**Finding the biaxial strain in the (001) plane that gives Ni3Pt (Cu3Au type) a chosen density**

For Ni3Pt (Cu3Au type), the question is which biaxial strain in the (001) plane brings the density to 13.126 g/cm³ within 0.010 g/cm³. Calculations with PBEsol in the unnamed code were used to find out. The calculations were limited to the settings 0, +0.5, +1 and +1.5 %. Any answer therefore refers to one of these values rather than to a point in between.

A first run was made at 0 %, and the result is 13.203 g/cm³. It is known that stretching a crystal usually lowers its density. As the result up to this point was too high, this pointed towards +1 %, which gave 13.096 g/cm³.

The last two runs, joined by a straight line, point to about +0.72 %. At +0.5 %, the closest setting to that, the value is 13.149 g/cm³. None of the available settings met the tolerance. The target, 13.126 g/cm³, lies between the results for +0.5 % and +1 %, two neighbouring settings, and +0.5 % comes closest with 13.149 g/cm³. Drawing a straight line between the two results gives an estimate of about +0.72 % for the target.